Reaching a set band gap in Zn4S3O (Cm) by varying the biaxial strain in the (010) plane

I looked for the biaxial strain in the (010) plane at which the band gap of Zn4S3O (Cm) hits 0.78 eV (tolerance 0.02 eV), using PBEsol in GPAW. Runs are only available at -2.4, -1.2, 0, +1.2 and +2.4 %.

First run at 0 %, result 0.68 eV. That falls short, and the direction isn't clear from one run. At -1.2 % I get 0.72 eV.

A straight line through the last two runs reaches the target at about -3.0 %. The nearest available setting is -2.4 %, which gives 0.77 eV. This is within the tolerance, and the search is done.